Dependence of the mean nearest-neighbour distance of Mg5Hg3 (P6_3/mcm) on shear strain between [1-100] and [11-20]

At which shear strain between [1-100] and [11-20] does the mean nearest-neighbour distance of Mg5Hg3 (P6_3/mcm) come to 2.853 Å, within 0.001 Å? This is determined from PBE calculations carried out in VASP 6.6.1. Only the settings 0, +1.5, +3 and +4.5 % are accessible to the calculations.

Starting at +3 %, the calculation returns 2.855 Å. This is too high, and a single run does not show in which direction to move. A second run is therefore made at +4.5 %, giving 2.850 Å. The available settings do not include one that reaches 2.853 Å within the tolerance. The results for the neighbouring settings +3 % and +4.5 % lie on either side of it, with +3 % the closer at 2.855 Å. Linear interpolation between these results gives about +3.6 %.